Among 13 crystals that contain bismuth, I looked for one with a formation energy of −1.8748 eV/atom (within 0.1000 eV/atom), calculating candidates one by one with LDA in CP2K.

Listed here is the volume per atom of each candidate, as obtained in earlier calculations.

```
candidate         volume per atom (Å³)
BiSbTe2S (Pm)                     29.9
SiPbBi2 (R3m)                     32.4
GaBiTeSe2 (P3m1)                  25.6
Bi2TeSe2 (C2/m)                   29.3
BiSbAs2O8 (Pm)                    14.1
ScBiSb2Te6 (R3m)                  31.0
BiPO4 (Cmcm)                      13.1
GaBiSb2Te6 (R3m)                  30.2
InBiO3 (Pnma)                     13.5
Al3BiO6 (C2)                      13.3
Al2BBiO6 (C2)                     11.6
CuBiF4 (R-3m)                     13.4
Bi2Te2Se (C2/m)                   30.4
```

As a guide, earlier results for crystals that contain bismuth suggest that a larger volume per atom usually goes with a higher formation energy, and candidates are chosen on that basis.

Starting with Bi2TeSe2, the result is −0.2909 eV/atom.

That is too high, so the next candidate should have a smaller volume per atom: BiSbAs2O8, at 14.1 Å³. It gave −1.3332 eV/atom.

Since the result is above the target, I chose a crystal with a smaller volume per atom, namely BiPO4 (13.1 Å³), which gave −2.0949 eV/atom.

Too low, so InBiO3 was next, as its volume per atom of 13.5 Å³ is larger. The result was −1.5083 eV/atom.

The value is too high. Moving to a smaller volume per atom, the next candidate was Al3BiO6, with 13.3 Å³, and it gave −2.6460 eV/atom.

That is too low, so the next candidate should have a larger volume per atom: CuBiF4, at 13.4 Å³. It gave −1.8248 eV/atom.

With this result, the crystal sought has been found, after six runs.